Which of these 10 crystals that contain lanthanum has a formation energy of -3.00 eV/atom, within 0.10 eV/atom? Each candidate is calculated in turn, with r2SCAN in VASP.

Earlier calculations give the mean nearest-neighbour distance of each candidate:

```
candidate    structure  mean nearest-neighbour distance (Å)
LaYPt4Si4         Cmmm                                2.584
LaCN2F            Cmcm                                1.766
K2La2Si3O10     I4/mmm                                1.937
LiLaTa2O7        I-4m2                                2.017
LaPt5           P6/mmm                                2.774
LaTiAlPbO6    P4_2/mmc                                2.081
LaY2Al3O9           Cm                                1.898
LaGe2           I4/mmm                                2.548
La2YAlO6          P2_1                                2.018
LaYSi2O7          C2/m                                1.753
```

The choice rests on earlier results for crystals that contain lanthanum. In these, the mean nearest-neighbour distance and the formation energy mostly rise together.

The first candidate is LiLaTa2O7. Its formation energy comes out at -3.22 eV/atom.

The value falls short. The choice moves to a larger mean nearest-neighbour distance: La2YAlO6, at 2.018 Å. It gives -3.73 eV/atom.

With La2YAlO6 the result got worse, not better. So the mean nearest-neighbour distance is not the whole story. The search continues. Since the result is too low, the next candidate has a larger mean nearest-neighbour distance. This is LaTiAlPbO6, with 2.081 Å. Its result: -3.09 eV/atom.

The tolerance is met, so this is the crystal we wanted.